# Dependence of the lattice parameter c of H4SeCN2 (P2_12_12) on pressure, with a search for a set value

For H4SeCN2 (P2_12_12), the pressure is sought at which the lattice parameter c comes to 5.5838 Å, with a tolerance of 0.0080 Å. Each run uses HSE06+D3 as implemented in VASP. The available runs are restricted to the settings 0, 1, 2 and 3 GPa.

The first run, at 0 GPa, gives 5.7071 Å. As the current value is too high and pressure usually shortens the lattice parameters, the search moves to 2 GPa. The result there is 5.5892 Å. With this result the target of 5.5838 Å is met within the tolerance, and the search ends.